Worked exercise: using PBEsol in VASP, determine the biaxial strain in the (001) plane for which the mean nearest-neighbour distance of ZrCuPb2 (P4/nmm) equals 2.874 Å to within 0.002 Å. The calculations can be carried out only at the following settings: 0, +1.2, +2.4 and +3.6 %.

The first run, at 0 %, gives 2.863 Å.

Our value is too low at this stage. Since stretching a crystal usually moves its atoms apart, the next setting to try is +1.2 %, and it gives 2.873 Å.

This is within the tolerance, so the search stops here.